Our aim is to tune the share of Pt replaced by Pd until the mean nearest-neighbour distance of PtSi (Pnma) equals 2.4206 Å within 0.0003 Å, with every step computed using PBEsol in the unnamed plane-wave code. In answering it, we can draw only on calculations at 0, 25, 50, 75 and 100 %, the settings at which runs are possible.

The first run, at 75 %, gives 2.4251 Å. This is too high, and a single run does not tell us which way to move, so a second run is made at 50 %. It gives 2.4216 Å. That step was in the right direction but too small, and a run further along at 25 % yields 2.4215 Å. The direction was correct but the step not large enough, so we continue to 0 %, which gives 2.4208 Å. The result is close enough to the target value of 2.4206 Å to fall within the tolerance, and the search is complete after four runs.